Searching crystals that contain antimony for a given volume per atom

Which crystal, of 11 crystals that contain antimony, reaches a volume per atom of 15.26 Å³, within 0.80 Å³? Candidates are calculated singly with SevenNet-0 in SevenNet.

Each candidate's mean atomic mass, known beforehand, is given below.

```
candidate,mean atomic mass (u)
Al6SbAsP4 (Cm),40
Ca2SbF (P4/mmm),55
HfRhSb (half-Heusler),134
AlIn3Au2Sb6 (C222),125
CuSbC2O6 (R-3),31
Ga3InSb2As2 (Cm),90
AlBSbN (P3m1),43
Ba4Sb3 (I-43d),131
TaSb3O8F4 (Fmmm),47
GaSb (wurtzite),96
Ga3InSb2AsP (Cm),84
```

For crystals that contain antimony, earlier results link a higher mean atomic mass to a larger volume per atom in most cases, which helps pick the next candidate.

First: AlIn3Au2Sb6. Result: 33.57 Å³.

That is too high, so the next candidate has a lower mean atomic mass: TaSb3O8F4, at 47 u. It gives 15.14 Å³.

The result lies within the tolerance, so this is the crystal being sought.